At which biaxial strain in the (10-10) plane does the band gap of Cs2PtC2 (P-3m1) reach 2.66 eV, within 0.02 eV? Calculations with GLLB-SC in GPAW are used to find out. Prior to the calculations, each structure was relaxed using r2SCAN. Calculations are available only at -2.25, -1.5, -0.75 and 0 %.

A first calculation at -0.75 % yields 2.54 eV. The result lies below the target. To learn which way to move, a second run is made at -2.25 %. It gives 2.30 eV. A straight line through the last two runs reaches the target at about 0.00 %. The nearest available setting is 0 %, which gives 2.66 eV. With the target at 2.66 eV, the result falls within the tolerance. The search therefore stops.